### Drude plasma energy across crystals that contain ruthenium

This entry looks for a Drude plasma energy of 3.97 eV, to within 0.10 eV, among 12 crystals that contain ruthenium, calculating one candidate at a time with PBE in VASP.

Previous calculations give these Fermi velocities for the candidates.

```
candidate          mean Fermi velocity (×10⁵ m/s)
Co2AgRu (P3m1)                                3.1
NiPtRu2 (Cmmm)                                3.4
TiCoRuW (P4mm)                                3.3
Co2NiRu (P4/mmm)                              2.5
RhRu (C2/m)                                   5.0
BaRu2 (P6/mmm)                                3.4
NiRu (P-3m1)                                  2.7
TaCu2Ru (P4/mmm)                              3.5
AlCoNiRu (F-43m)                              1.9
TiCoCuRu (P4mm)                               2.2
NiRu2 (CdI2 type)                             3.6
TaNi2Ru (P4/mmm)                              2.4
```

Earlier results for crystals that contain ruthenium show that those with a higher Fermi velocity mostly have a higher Drude plasma energy. This guides the choice among the candidates. A first calculation on RhRu returns 8.38 eV. Too high. Next is Co2NiRu, which has a lower Fermi velocity (2.5 ×10⁵ m/s), giving 5.48 eV. The result lies above the target, so the search moves to a lower Fermi velocity. AlCoNiRu, at 1.9 ×10⁵ m/s, gives 3.24 eV. The two most recent results, joined by a straight line, point to a Fermi velocity of roughly 2.1 ×10⁵ m/s. TiCoCuRu, with 2.2 ×10⁵ m/s, is the nearest remaining candidate, and its calculation gave 3.94 eV. That matches the target within tolerance, and the search ends with this crystal.